We determine the thickness of a film with (100) faces at which the minimum direct gap of ZnGeN2 (Pna2_1) reaches 1.57 eV to within 0.03 eV, using PBEsol calculations in VASP 6.6.1. The settings considered here are limited to 5.4, 8.2, 10.9 and 13.6 Å.

An initial run at 8.2 Å yields 1.16 eV. The value so far is below the target. To establish the direction of change, a second run is made at 13.6 Å, returning 1.02 eV. As the last step went the wrong way, a run on the other side, at 5.4 Å, is made. This yields 1.57 eV. As this matches 1.57 eV within the tolerance, the procedure is complete after three runs.